Which of 14 crystals that contain oxygen has a minimum direct gap of 4.96 eV, within 0.10 eV? Minimum direct gap is calculated for one candidate at a time with PBE in GPAW. For each candidate, the formation energy from earlier calculations is listed below.

| candidate | formation energy (eV/atom) |
|---|---|
| SrSnBi2O6 (R32) | -1.45 |
| ZrO2 (rutile) | -3.41 |
| Pb2O3 (P2_1/c) | -0.96 |
| ZnIn4CdO8 (F-43m) | -1.46 |
| ZrFeO3 (R3c) | -2.34 |
| HfSi2SnO8 (C2) | -2.47 |
| ZrSi3O8 (P2/m) | -2.61 |
| LuOF (R-3m) | -3.74 |
| Sr2ZrSnO6 (C2/m) | -2.77 |
| MgMoPb2O6 (Fm-3m) | -1.77 |
| Mg2ZnCdO4 (P3m1) | -1.89 |
| KSrLaWO6 (F-43m) | -2.60 |
| Ba2SrO3 (P-3m1) | -2.52 |
| ZrGeO3 (cubic perovskite) | -2.06 |

In earlier results for crystals that contain oxygen, formation energy and minimum direct gap mostly move in opposite directions: a higher formation energy means a smaller minimum direct gap. This informs which candidate is tried. For Pb2O3, the first candidate, the calculation gives 1.19 eV. Below target. A candidate with a lower formation energy is taken: Sr2ZrSnO6, formation energy = -2.77 eV/atom, giving 3.83 eV. A straight line through the last two results puts the target at a formation energy of about -3.54 eV/atom. Of the candidates left, ZrO2 comes nearest, at -3.41 eV/atom, and it gives 3.60 eV. With ZrO2, the search moved away from the target, showing that formation energy is not all that counts. Since the value is below the target, LuOF is chosen for its lower formation energy (-3.74 eV/atom). Result: 5.02 eV. With 5.02 eV, LuOF meets the target of 4.96 eV after four runs.